This section describes a search for the strain along [100] under uniaxial stress at which the calculated transverse strain of LiBeAs (P4/nmm) equals -0.12 % within 0.02 %. All runs used LDA as implemented in VASP. Runs are available at -2, -1, +1 and +2 % and at no other settings.

We began at +2 %, which yields -0.22 %.

Because a crystal that is stretched in one direction usually shrinks across it, a result that is too low points towards -1 %. The calculation at that setting gives 0.11 %.

A straight line through the last two runs reaches the target at about +1.1 %. The nearest available setting is +1 %, which gives -0.11 %.

With the target of -0.12 % now matched within the tolerance, the search ends after three runs.

All runs described above are summarised below, in the order in which they were performed.

```
strain (%)  transverse strain (%)
2                           -0.22
-1                           0.11
1                           -0.11
```